Finding the biaxial strain in the (010) plane that gives HfGeO4 (Cmmm) a chosen band gap

The question is this. At which biaxial strain in the (010) plane does the band gap of HfGeO4 (Cmmm) reach 1.837 eV, within 0.020 eV? We answer it with calculations using LDA in FLEUR MaX-R8.1. The atomic positions and cell shapes had already been relaxed with PBEsol. The present calculations start from those structures. The choice is restricted. Runs are possible at -2.4, -1.6, -0.8 and 0 %, and not at values in between.

At 0 %, the starting point, the value comes out as 1.529 eV. The opening run, at one extreme of the settings, fell short of the target. Because of this, only settings on one side are left. We try -0.8 % next and obtain 1.642 eV. Following the straight line through the last two runs leads to about -2.18 %. So the next run is at -2.4 %, which yields 1.840 eV. This meets the target of 1.837 eV within the tolerance. The search took three runs.